Our task is to find, among 10 films that contain tungsten, a crystal whose density of states near the Fermi level is 0.981 states/eV per atom, within 0.020 states/eV per atom. Each candidate is calculated in turn with PBE, using Quantum ESPRESSO.

For each candidate, the table lists the mean nearest-neighbour distance from earlier calculations.

| candidate | crystal structure | film | mean nearest-neighbour distance (Å) |
|---|---|---|---|
| VWMoSi2Ge(100) | – | 8 Å, V at the surface | 2.60 |
| W2Si3Ge(010) | Amm2 | 9.2 Å | 2.54 |
| W3Mo2(100) | – | 13 Å, W at the surface | 2.65 |
| W3SiGe5(010) | Fmm2 | 14.1 Å | 2.60 |
| WP(100) | Pnma | 8.6 Å | 2.45 |
| ReWB(110) | Fmmm | 6.1 Å | 2.28 |
| WP2(010) | Cmc2_1 | 11.2 Å | 2.29 |
| WSiGe(110) | I4mm | 11.6 Å | 2.57 |
| TiTaW2(010) | Cmm2 | 4.6 Å | 2.65 |
| NbW(110) | Cmme | 9.2 Å | 2.66 |

Among films that contain tungsten, a larger mean nearest-neighbour distance has mostly gone together with a higher density of states near the Fermi level in earlier results, and this guides our choice.

1. First we calculate W2Si3Ge(010) and find 0.553 states/eV per atom.
2. The value lies below the target. Moving to a larger mean nearest-neighbour distance, we calculate NbW(110), whose mean nearest-neighbour distance is 2.66 Å, and get 0.981 states/eV per atom.

This is the crystal we were looking for, and the search ends here after two runs.